### Search among crystals that contain antimony for a wanted estimated Vickers hardness

The search covers 14 crystals that contain antimony. Sought: an estimated Vickers hardness of 2.80 GPa within 0.10 GPa, calculated with PBE in VASP, one candidate per run. Formation energy of each candidate, from earlier calculations:

| candidate | formation energy (eV/atom) |
|---|---|
| Al3GaSbAs2P (Cm) | −0.369 |
| AlSb (wurtzite) | −0.159 |
| Al2In2Sb2AsP (Pm) | −0.195 |
| InSb (wurtzite) | −0.114 |
| GaIn2Sb3 (P3m1) | −0.115 |
| Al2GaSb2As (Pm) | −0.230 |
| GaAlSb2 (P-4m2) | −0.162 |
| AlGaSbP (Pmm2) | −0.269 |
| Ga3InSb2As2 (Amm2) | −0.191 |
| GaSb (wurtzite) | −0.148 |
| Al3In3Sb2As3P (P31m) | −0.269 |
| Al3InSbAs2P (Pmm2) | −0.350 |
| AlGa3Sb2P2 (Amm2) | −0.242 |
| Ga5Sb2As2P (Imm2) | −0.256 |

For crystals that contain antimony, formation energy and estimated Vickers hardness have mostly moved in opposite directions in earlier results: a higher formation energy, a lower estimated Vickers hardness. Candidates are picked accordingly.

For Al2GaSb2As, calculated first, the result is 4.80 GPa. The result is too high. The next candidate is InSb, with a higher formation energy of −0.114 eV/atom. It gives 2.87 GPa. The target was 2.80 GPa, and this crystal meets it. Search stopped after two runs.